Among 13 crystals that contain tungsten, the search is for one with a density of 9.4 g/cm³ within 0.4 g/cm³, using PET-MAD-S 1.6 calculations in UPET, one candidate at a time.

The following table gives the mean atomic mass of each candidate, which is already known.

| candidate | structure | mean atomic mass (u) |
|---|---|---|
| PdW3Si3Ge2 | Fmm2 | 98.6 |
| AlW7 | P2/m | 164.2 |
| ZrHfW2Mo2 | Imm2 | 138.2 |
| W2SiGe | P-6m2 | 117.1 |
| ZrWN2 | P-6m2 | 75.8 |
| W4Mo | C2/m | 166.3 |
| WSiGeO6 | P2 | 42.3 |
| Ta2WMo2 | C2/m | 147.5 |
| WMo2N3 | P6_3/mmc | 69.6 |
| ZrTi2WGe4 | I-4m2 | 82.7 |
| TiTaW2 | Pmmm | 149.1 |
| W2C | Pbcn | 126.6 |
| WMo3N4 | P6_3mc | 66.0 |

Earlier results for crystals that contain tungsten show that those with a higher mean atomic mass mostly have a higher density, and this guides the choice.

For W4Mo, the first candidate, the density comes out as 17.4 g/cm³. The value lies above the target, so the search turns to a lower mean atomic mass and takes ZrTi2WGe4, at 82.7 u. This gives 7.8 g/cm³. Linear estimation from the last two results suggests a mean atomic mass of about 96.6 u. With 98.6 u, PdW3Si3Ge2 is the nearest candidate left. It yields 11.5 g/cm³. Here the screening comes to an end with no hit. The rule behind the search, together with the results so far, calls for a mean atomic mass between 82.7 u and 98.6 u, and the list of untried candidates holds none in that range. With 7.8 g/cm³, the value for ZrTi2WGe4 was the closest.